**Finding the pressure at which Ti2Mo2CN (I-4m2) reaches a target lattice parameter c**

At which pressure does the lattice parameter c of Ti2Mo2CN (I-4m2) reach 8.3315 Å, within 0.0200 Å? We answer this with PBEsol calculations in GPAW. We can only run the calculation at 0, 3, 6 and 12 GPa. No other settings are available.

The first setting is 0 GPa. It gives 8.4208 Å.

With the value too high, and knowing that pressure usually shortens the lattice parameters, we choose 3 GPa. This run gives 8.3407 Å. The result at 3 GPa, 8.3407 Å, lies within the tolerance. We stop after two runs.